The runs below search 11 crystals that contain cadmium for one whose density of states near the Fermi level is 0.08 states/eV per atom, allowing 0.01 states/eV per atom either way. Each run covers one candidate and uses rev-vdW-DF2 in Quantum ESPRESSO.

Earlier calculations give the volume per atom for every candidate, as shown in the following table.

| candidate | structure | volume per atom (Å³) |
|---|---|---|
| CdGePCl | P3m1 | 22.1 |
| CdSnPCl | P3m1 | 24.2 |
| ZnCdO2 | P4/mmm | 12.2 |
| CdSnSe2 | P4mm | 27.0 |
| Cd3SnTe2Se2 | P4mm | 26.4 |
| Mg2CdGeS4 | Cm | 19.0 |
| CdPbAsCl | P3m1 | 27.3 |
| Cd2TeSe | P4/nmm | 25.5 |
| CdSnPbTe4 | R3m | 31.3 |
| Cd2Si2P3I3 | Cm | 25.2 |
| CdPbTe2 | P-6m2 | 41.9 |

Earlier results for crystals that contain cadmium show that those with a larger volume per atom mostly have a higher density of states near the Fermi level. This guides the choice of candidates.

CdGePCl is calculated first, with a result of 0.25 states/eV per atom. Too high, so the next choice is ZnCdO2, whose volume per atom is smaller (12.2 Å³). The result is 0.08 states/eV per atom. With this result the search is complete. It took two runs in total.